A step-by-step search among crystals that contain bismuth for a target band gap

Our task is to find a crystal. It should have a band gap of 1.48 eV, within 0.10 eV. The candidates are 14 crystals that contain bismuth, and we calculate them one by one with r2SCAN+D3(BJ) in the unnamed plane-wave code. We already know the mean nearest-neighbour distance for every candidate from earlier calculations. Here they are.

\begin{tabular}{lr}
\hline
candidate & mean nearest-neighbour distance (Å) \\
\hline
InBiTe3 (R3m) & 2.9990 \\
LiIn2BiS2 (I-4m2) & 2.5376 \\
Bi2S2O (P4/nmm) & 2.4966 \\
Bi3SbTe2Se4 (Cm) & 2.9218 \\
BiI (P6\_3/mmc) & 3.1703 \\
Bi2TeSe2 (Cm) & 2.9261 \\
Li4TaNb2BiO12 (R3) & 1.9408 \\
Bi4TeSe5 (R3m) & 2.9315 \\
Ga2Bi2Te3S3 (Pm) & 2.6465 \\
LaAl2BiO6 (P-3m1) & 1.9556 \\
BaBiClO2 (Cmcm) & 2.4985 \\
BiTeI (P3m1) & 3.1177 \\
Bi2O3 (P-3m1) & 2.3599 \\
BiI (rock salt) & 3.3350 \\
\hline
\end{tabular}

The mean nearest-neighbour distance is a good guide here. For crystals that contain bismuth, earlier results show that a larger mean nearest-neighbour distance mostly means a smaller band gap. We choose candidates with this in mind.

The first candidate is Li4TaNb2BiO12. Its band gap comes out as 2.52 eV. This result is too high. So we pick a crystal with a larger mean nearest-neighbour distance. We choose Bi2O3, whose mean nearest-neighbour distance is 2.3599 Å. It gives 1.48 eV. This is the crystal we were looking for. The search stops here.